Search over strain along [001] under uniaxial stress for a target mean nearest-neighbour distance in CuAu (P4/mmm)

The aim here is to find the strain along [001] under uniaxial stress at which the mean nearest-neighbour distance of CuAu (P4/mmm) reaches 2.7058 Å within 0.0010 Å, using r2SCAN calculations in the unnamed plane-wave code. Runs are available at -3, -1.5, 0, +1.5 and +3 % and at no other settings, which means the setting in question can only be one of these.

The initial run is made at -1.5 % and gives 2.6904 Å. It is known that stretching a crystal usually moves its atoms apart. With the current value too low, this pointed the search toward 0 %, and the run there gave 2.6977 Å.

Drawing a straight line through the two most recent points puts the target at roughly +1.7 %, and the run at +1.5 %, the nearest available setting, yields 2.7056 Å. This lies within the tolerance, so the search ends here after three runs.